Selection of a crystal with a chosen formation energy from crystals of space group P3m1 that contain phosphorus

Among 16 crystals of space group P3m1 that contain phosphorus, one is sought whose formation energy equals −0.30 eV/atom to within 0.03 eV/atom. Candidates are calculated one by one with PBEsol in CP2K.

Values of the volume per atom from earlier calculations are given below for all candidates.

| candidate | volume per atom (Å³) |
|---|---|
| AlInSbP | 27.62 |
| Al2GaAs2P | 22.47 |
| Al3P2N | 17.11 |
| AlIn5As3P3 | 26.35 |
| AlGaIn2P4 | 23.08 |
| Al3SbAsP | 24.59 |
| In6SbAsP2N2 | 23.98 |
| Ga6SbAs3P2 | 23.21 |
| BaZn2AsP | 22.65 |
| SrZn2AsP | 21.09 |
| GaIn2P3 | 23.98 |
| In3AsPN | 23.10 |
| Al6SbAs3P2 | 23.56 |
| In3SbPN | 24.89 |
| Al5GaP6 | 20.72 |
| TaNbMo2P4 | 14.99 |

For crystals of space group P3m1 that contain phosphorus, earlier results indicate that the formation energy is mostly higher where the volume per atom is larger. This serves as a guide.

The first candidate is In3AsPN. Its formation energy comes out as 0.06 eV/atom. The value lies above the target. Next comes Al5GaP6, which has a smaller volume per atom, namely 20.72 Å³, and gives −0.59 eV/atom. Joining the last two results by a straight line gives a volume per atom of about 21.78 Å³ for the target. Al2GaAs2P, whose volume per atom is 22.47 Å³, is the nearest remaining choice and gives −0.43 eV/atom. To raise the value, a candidate with a larger volume per atom is taken: AlGaIn2P4, at 23.08 Å³. The result is −0.32 eV/atom. This is the crystal sought. The search ends after four runs.